Calculations with PBE+D3(BJ) in VASP 6.6.1 are made, candidate by candidate, to find which of 9 crystals that contain selenium reaches a longitudinal speed of sound of 2.892 km/s within 0.050 km/s. For each candidate, the volume per atom has been obtained in earlier calculations. The values are as follows.

```
candidate    structure  volume per atom (Å³)
InSe         NiAs type                25.052
SeS5                P1                23.913
HfSe2             Pa-3                23.263
Ga4Te2SeS           Pm                26.463
TeSe11              C2                24.989
BiSe            P2_1/c                29.696
HgSe       zinc blende                29.563
ZnSe         rock salt                18.543
As2Te2Se           R3m                25.181
```

The choice is guided by earlier results for crystals that contain selenium, in which a larger volume per atom mostly came with a lower longitudinal speed of sound.

1. The longitudinal speed of sound of ZnSe, taken first, comes out as 4.531 km/s.
2. A larger volume per atom is sought because the last value is too high. The candidate Ga4Te2SeS (26.463 Å³) is taken and gives 3.213 km/s.
3. By linear estimate, the target corresponds to a volume per atom of about 28.392 Å³. The next candidate is therefore HgSe, whose volume per atom is 29.563 Å³. It gives 2.880 km/s.

The target of 2.892 km/s is met, so this is the crystal that was looked for.